Using PBEsol in VASP, we vary the pressure for NiRuSi4 (R-3m) until its lattice parameter c comes to 19.32 Å, within 0.01 Å. Only the settings 0, 2.5, 5 and 7.5 GPa are available for runs.

We start at 0 GPa and obtain 19.38 Å. Our value is too high. It is known that pressure usually shortens the lattice parameters. Following that, we try 2.5 GPa and obtain 19.31 Å. This meets the target of 19.32 Å within the tolerance, so no further runs are needed. In total the search took two runs.